### Selecting from crystals that contain tungsten by formation energy

Sought is the one among 10 crystals that contain tungsten whose formation energy equals -1.3029 eV/atom within 0.0600 eV/atom. Each candidate is calculated in turn with LDA using SIESTA.

The following table lists the known mean atomic mass of every candidate.

```
candidate	structure	mean atomic mass (u)
Ta2WB6	R-3m	67.8
Nb3WO8	Cmmm	49.2
ZrHfW2N2	P4mm	110.9
TaV2W3	Cmmm	139.1
TaNbW2S8	Pmm2	74.8
ReW2MoSe8	Pm	106.8
TiWN2	Pmm2	64.9
WTeSe	P-6m2	130.1
NbWMo2S8	P-6m2	60.4
WMoS6	P4/mmm	59.0
```

For crystals that contain tungsten, earlier results point to a trend: a higher mean atomic mass mostly comes with a higher formation energy. The choice of candidates follows it. First comes ReW2MoSe8, whose formation energy comes out as -0.4363 eV/atom. With the value above the target, TaNbW2S8 is tried next for its lower mean atomic mass of 74.8 u. The result is -1.2125 eV/atom. From a linear estimate through the last two results, the target lies near a mean atomic mass of 71.1 u. The closest remaining candidate is Ta2WB6, at 67.8 u, which gives -0.5658 eV/atom. Contrary to the rule of thumb, the result for Ta2WB6 is further from the target. The mean atomic mass alone does not settle the matter, and the search proceeds. For Nb3WO8, chosen for its lower mean atomic mass of 49.2 u after a result that was too high, the calculation gives -2.8212 eV/atom. According to a straight line through the last two results, the target corresponds to a mean atomic mass near 61.7 u. NbWMo2S8, whose mean atomic mass of 60.4 u is closest among those left, yields -1.2769 eV/atom. That is close enough to -1.3029 eV/atom, so the search stops after five runs.